Which of the 12 crystals that contain iron has a Fermi velocity of 3.896 ×10⁵ m/s, to within 0.080 ×10⁵ m/s? The Fermi velocity is calculated for one candidate at a time with PBE in FLEUR. These calculations start from structures that had already been relaxed with PBEsol. The mean atomic mass of each candidate is already known and is listed below.

```
candidate,structure,mean atomic mass (u)
MnFeNiPt,P2/m,91
InFeAgPd,F-43m,96
FeW3,R-3m,152
FeNi,I4_1/amd,57
TiVMnFe,P4mm,52
Ga2FePt,P4/mmm,98
FeAu,R-3m,126
FeCo2Si,Heusler,50
CrAlFe2,Heusler,48
FePd,R-3m,81
FeCoAuPd,Pmmm,105
FeCoPt2,Heusler,126
```

Earlier results for crystals that contain iron show that those with a higher mean atomic mass mostly have a higher Fermi velocity, and this guides the choice of the next candidate.

1. The calculation for Ga2FePt, the first candidate, yields a Fermi velocity of 4.950 ×10⁵ m/s.
2. Since the value is too high, FeNi is tried next because of its lower mean atomic mass of 57 u. Its result is 2.620 ×10⁵ m/s.
3. Linear estimate for the mean atomic mass at the target: about 79 u. Nearest remaining candidate: FePd, at 81 u, giving 3.894 ×10⁵ m/s.

The value is close enough to 3.896 ×10⁵ m/s, so this is the crystal required.